Screening crystals that contain sulfur for a particular effective electron mass

Among 10 crystals that contain sulfur, the search is for a crystal with an effective electron mass of 0.646 mₑ, allowing 0.020 mₑ. Each candidate's effective electron mass is computed in turn with r2SCAN+D3(BJ) in GPAW. The geometries were not optimised in these calculations but taken from an earlier relaxation with PBE. The table below lists the candidates together with their band gap, as obtained in earlier calculations.

```
candidate          band gap (eV)
CsCu3S2 (P-3m1)              1.9
Al2CS (R3m)                  1.3
Zn2CdTeS2 (Imm2)             1.0
Na3PS4 (P-42_1c)             2.6
Zn2CdHgS4 (P3m1)             1.1
Zn2BeTeS2 (Imm2)             1.8
MgZn2TeS2 (Imm2)             1.6
CaZn2TeS2 (Imm2)             1.0
Na3SbS4 (P-42_1c)            2.3
Na6SbPS8 (P-4)               2.2
```

Previous results for crystals that contain sulfur reveal that the band gap and the effective electron mass tend to rise together, those with a larger band gap mostly having a larger effective electron mass. This helps to narrow the search.

The first candidate is CaZn2TeS2, whose effective electron mass comes out as 0.229 mₑ.

The last result lies below the target, which points to a crystal with a larger band gap. CsCu3S2, at 1.9 eV, produces 0.467 mₑ.

Linear estimation gives a band gap of about 2.6 eV for the target. Among the candidates left, Na3PS4 lies nearest at 2.6 eV, and its result is 0.642 mₑ.

With this value close to 0.646 mₑ, the search has found its crystal after three runs.